Here the task is to find, among 13 crystals that contain tellurium, a crystal whose density is 11.4 g/cm³, with a tolerance of 0.1 g/cm³. Each candidate is calculated separately with HSE06, running the unnamed code.

The table below lists the mean atomic mass of each candidate, which is already known.

| candidate | structure | mean atomic mass (u) |
|---|---|---|
| Mg3CdTe4 | P-43m | 87.0 |
| MgCd5Te6 | Pm | 112.7 |
| YTe | WC type | 108.3 |
| Zn2AlAgTe4 | I-42m | 97.0 |
| LiAgB2Te4 | I-4 | 80.9 |
| In4Cu4TeSe3S4 | P1 | 75.4 |
| AlCuTe2 | I-42d | 86.4 |
| AlGaCu2Te2Se2 | C2 | 79.6 |
| Lu4GeSnTe2 | I-4 | 143.3 |
| ZnCu2GeTe4 | I-4 | 96.9 |
| Pt4GeTe5 | R-3m | 149.1 |
| Mg2Hg3Te5 | I-4m2 | 128.8 |
| TlCuTe2 | I-42d | 130.8 |

Within crystals that contain tellurium, earlier results point to a trend: the mean atomic mass and the density mostly increase together. I choose the next candidate with this in mind.

Starting with TlCuTe2, I get 6.9 g/cm³. That is too low, so I turn to a crystal with a higher mean atomic mass: Pt4GeTe5, at 149.1 u. It gives 11.4 g/cm³. The result lies within the tolerance of the target, which makes this the crystal I wanted.